In this example, the question is which of 13 crystals of four elements has a minimum optical phonon frequency of 196.98 cm⁻¹, within 7.00 cm⁻¹. We calculate the minimum optical phonon frequency for one candidate at a time, using r2SCAN+D4 in the unnamed plane-wave code.

We already know the mean atomic mass of all candidates. It is listed below.

```json
[
  {"candidate": "GaInCu2O4 (P-6m2)", "mean atomic mass (u)": 47},
  {"candidate": "Na2InAgO2 (I4mm)", "mean atomic mass (u)": 50},
  {"candidate": "Ga4TeSe2S (P3m1)", "mean atomic mass (u)": 75},
  {"candidate": "AgBiPI (R3m)", "mean atomic mass (u)": 119},
  {"candidate": "AlAgSiS4 (I-4)", "mean atomic mass (u)": 42},
  {"candidate": "Ga4CN2O (I-42m)", "mean atomic mass (u)": 42},
  {"candidate": "SiBPN4 (R3)", "mean atomic mass (u)": 18},
  {"candidate": "AlInSbAs (P3m1)", "mean atomic mass (u)": 85},
  {"candidate": "Ga3InSe2S2 (P3m1)", "mean atomic mass (u)": 68},
  {"candidate": "AgBiSbI (R3m)", "mean atomic mass (u)": 141},
  {"candidate": "Na2TlAgO2 (I4mm)", "mean atomic mass (u)": 65},
  {"candidate": "Al4CN2O (I-42m)", "mean atomic mass (u)": 20},
  {"candidate": "MgZnCd2S4 (Pm)", "mean atomic mass (u)": 55}
]
```

Here a trend helps: among crystals of four elements, a higher mean atomic mass mostly goes with a lower minimum optical phonon frequency, according to earlier results. This guides which candidate to try next.

We begin with Ga4TeSe2S. Its calculated minimum optical phonon frequency is 17.88 cm⁻¹.

That falls short, so the next candidate is SiBPN4, with a lower mean atomic mass of 18 u. Its result is 194.06 cm⁻¹.

Here we have found the crystal we wanted, after two runs.